Here's the question. At what biaxial strain in the (10-10) plane does the mean nearest-neighbour distance of Si5SnC6 (P3m1) reach 1.870 Å, within 0.002 Å? We answer it with MACE-MPA-0 calculations in MACE 0.3.16. The choices are -3.6, -2.4, -1.2 and 0 %. Those are the only settings we can run.

The first run is at 0 %, and it gives 1.914 Å.

Our value is too high. Because stretching a crystal usually moves its atoms apart, the next step is -2.4 %. It gives 1.884 Å.

Put a straight line through those two points. The target sits at roughly -3.5 %. We run -3.6 %, the nearest setting, and get 1.869 Å.

That is close enough to 1.870 Å. The search is done after three runs.